Si7Sn (P-43m): in-plane stress against biaxial strain in the (001) plane

Task: find the biaxial strain in the (001) plane at which Si7Sn (P-43m) has an in-plane stress of 0.65 GPa, within 0.10 GPa. The runs use PBE in GPAW. We can run the calculation at -1, -0.5, +0.5 and +1 % only.

First run: -1 %. Result: -1.53 GPa. The value so far is too low. We know that more stretching needs more tensile stress. So the next setting is -0.5 %. It gives -0.77 GPa.

Draw a straight line through the last two results. It meets the target near +0.43 %. So the next run is at +0.5 %, which gives 0.68 GPa. This is within the tolerance. The search ends.

The table below lists all runs in the order in which they were made.

```
strain (%)	in-plane stress (GPa)
-1	-1.53
-0.5	-0.77
0.5	0.68
```